# Share of Sn replaced by Hf and the maximum gap near the Fermi level of SnSe2 (CdI2 type)

The target is a maximum gap near the Fermi level of 0.91 eV for SnSe2 (CdI2 type), within 0.02 eV. To find the share of Sn replaced by Hf that gives it, runs with r2SCAN+D3(BJ) in the unnamed plane-wave code were made. Calculations can only be run at 0, 5.56, 11.11 and 16.67 %.

With the first setting, 16.67 %, the value is 0.49 eV. A value that is too low, from a first run at an extreme setting, leaves settings on one side only. Next in line was 11.11 %, which gave 0.82 eV.

Right direction, not far enough. Going further, to 5.56 %, gives 0.83 eV. Moving further in the same direction, to 0 %, yields 0.92 eV. The target of 0.91 eV is met within the tolerance, and no further runs are needed.

The table below gives every run in the order of execution.

| share replaced (%) | max. gap near the Fermi level (eV) |
|---|---|
| 16.67 | 0.49 |
| 11.11 | 0.82 |
| 5.56 | 0.83 |
| 0 | 0.92 |